Matching a wanted formation energy within crystals of four elements

Out of 12 crystals of four elements, we want the one with a formation energy of -0.9200 eV/atom, within 0.0300 eV/atom. Candidates are calculated in turn with r2SCAN+D4, using the unnamed code.

We already have the volume per atom for all candidates from earlier calculations. Here they are.

\begin{tabular}{lrr}
\hline
candidate & structure & volume per atom (Å³) \\
\hline
Al2GaInS6 & R3 & 18.42 \\
Na2TlAgO2 & I4mm & 17.21 \\
Al2GaSbAs2 & P3m1 & 24.71 \\
ZnCd5Te4Se2 & P3m1 & 31.54 \\
Bi2SBr2O & P-4m2 & 23.61 \\
Ga2In2Se3S & P3m1 & 26.31 \\
Bi3SbTe3Se3 & R3m & 31.57 \\
Al2Ga3SbAs4 & R3m & 23.72 \\
In6Te2Se3S & Cm & 31.64 \\
Sb2TeSeS & R3m & 28.07 \\
Al2GaBiAs2 & P3m1 & 25.46 \\
AlSb2AsP2 & P3m1 & 28.92 \\
\hline
\end{tabular}

In earlier results for crystals of four elements, the formation energy was mostly higher where the volume per atom was larger. This tells us which candidate to try next. The first calculation, for In6Te2Se3S, gives a formation energy of -0.6040 eV/atom. That is too high, so the next pick has a smaller volume per atom: Al2GaBiAs2, at 25.46 Å³. It gives -0.2756 eV/atom. Al2GaBiAs2 broke the pattern and moved away from the target. Volume per atom is only a guide, and we continue the search. Since that is too high, we choose Na2TlAgO2, with a smaller volume per atom of 17.21 Å³, and obtain -0.9294 eV/atom. So this crystal is the one we were looking for.